Target: a minimum direct gap of 4.51 eV, give or take 0.09 eV. Candidates: 8 crystals of space group Fm-3m that contain oxygen. Method: r2SCAN+D3(BJ) in the unnamed plane-wave code, one crystal per run.

The table lists the mean nearest-neighbour distance of every candidate, taken from earlier calculations.

```
candidate  mean nearest-neighbour distance (Å)
TiCd2SiO6                                1.950
Ba2TiSiO6                                2.048
Ba2LuSbO6                                2.200
Ba2LaSbO6                                2.235
KLaHf2O6                                 2.220
Ba2YSbO6                                 2.207
Ca2TiSiO6                                1.954
Ba2TaAlO6                                2.141
```

For crystals of space group Fm-3m that contain oxygen, earlier results point one way: a larger mean nearest-neighbour distance mostly comes with a larger minimum direct gap. The choice of candidate follows this.

1. The first run, for Ba2LaSbO6, gives 4.96 eV.
2. Above target. Next is Ba2LuSbO6, with a smaller mean nearest-neighbour distance of 2.200 Å. Result: 4.51 eV.

This crystal meets the condition, and the search ends here.